Task: among 10 films that contain platinum, find one with a maximum atomic spin moment of 3.097 μB, within 0.200 μB. Each candidate is calculated separately with PBEsol in FLEUR.

Before starting, look at the density of states near the Fermi level of the candidates, which earlier calculations provide:

| candidate | crystal structure | film | DOS within 0.2 eV of the Fermi level (states/eV per atom) |
|---|---|---|---|
| Co3Pt(111) | Cu3Au type | 8.3 Å | 1.1 |
| Fe2NiPt(110) | Pmmm | 8.5 Å | 0.9 |
| Ni2CuPt(001) | – | 8 Å, Pt at the surface | 1.4 |
| Fe3Pt(111) | Cu3Au type | 4.2 Å | 1.3 |
| FePt(101) | P4/mmm | 6.5 Å | 0.9 |
| Fe6NiPt(111) | – | 8 Å, Ni at the surface | 1.3 |
| Fe2NiPt3(110) | – | 11 Å, Ni at the surface | 0.8 |
| GdPt3(111) | – | 9 Å, Gd at the surface | 0.9 |
| GdZrPt6(111) | – | 9 Å, Zr at the surface | 0.9 |
| Ti2Co3Pt15(111) | – | 11 Å, Ti at the surface | 1.4 |

Among films that contain platinum, earlier results show that a higher density of states near the Fermi level mostly goes with a smaller maximum atomic spin moment. We use this to choose the next candidate.

First, Fe2NiPt(110) is calculated, giving 2.872 μB. That is too low, so the next candidate should have a lower density of states near the Fermi level: Fe2NiPt3(110), with 0.8 states/eV per atom. It gives 3.028 μB. So Fe2NiPt3(110) is the answer, with 3.028 μB, found after two runs.